Which biaxial strain in the (0001) plane gives Al2SbAs (R3m) a mean nearest-neighbour distance of 2.548 Å, to a tolerance of 0.001 Å? Runs with PBE in SIESTA 5.4.2 settle the question. Calculations are available at the following settings only: -2.4, -1.6, -0.8 and 0 %.

Starting at −1.6 %, one obtains 2.541 Å. Given that stretching a crystal usually moves its atoms apart, a value that is too low points towards 0 %. The run at that setting gives 2.555 Å. A linear estimate from the last two results places the target near −0.80 %. The closest setting that can be used is −0.8 %, which yields 2.548 Å. That result lies within the tolerance, and the search is complete.